We seek the pressure at which ZrO2 (P4_2/nmc) has a lattice parameter a of 3.5835 Å. A deviation of 0.0020 Å is accepted. The lattice parameter a is calculated with PBE, using VASP. The choice of setting is limited. A run can be made at 0, 2.5, 5 and 7.5 GPa only.

The first setting is 0 GPa. It gives 3.6215 Å. So far the result is too high. It is known that pressure usually shortens the lattice parameters. The search therefore moves to 2.5 GPa. The value there is 3.6084 Å. A linear estimate from the last two results points to about 7.3 GPa. We take the closest setting, 7.5 GPa, and obtain 3.5841 Å. The target of 3.5835 Å is thus met. The search required three runs.